# Search over share of P replaced by Sb for a target gap between filled and empty levels in Zn2PN3 (Cmc2_1)

Calculations with LDA in CP2K were used to determine at which share of P replaced by Sb the gap between filled and empty levels of Zn2PN3 (Cmc2_1) comes to 2.386 eV, within 0.040 eV. The calculations start from structures that had already been relaxed with HSE06. Runs are available at 0, 8.33, 12.5 and 25 % and at no other settings, which means the setting in question can only be one of these.

At 12.5 %, the first value obtained is 2.277 eV. Being too low, this value calls for a second run to settle the direction, made at 0 % and giving 2.739 eV. A linear estimate from the last two results places the target near 9.6 %. The closest setting available is 8.33 %, where the value is 2.379 eV. Since the value is within the tolerance, the search ends at this run, having used three runs in total.